### Finding the thickness of a film with (001) faces that gives NbC (rock salt) the wanted mean nearest-neighbour distance

Using LDA in VASP, I search for the thickness of a film with (001) faces at which the mean nearest-neighbour distance of NbC (rock salt) equals 2.1239 Å, within 0.0030 Å. I can only run the calculation at the following settings: 4.4, 8.9, 13.3 and 17.7 Å.

A run at 17.7 Å comes first, and it yields 2.1761 Å. Since I began at an extreme setting and the value was too high, every remaining candidate lies on one side of it. I therefore move to 8.9 Å and obtain 2.1227 Å. This result lies within the tolerance of the target value, so no further run is needed.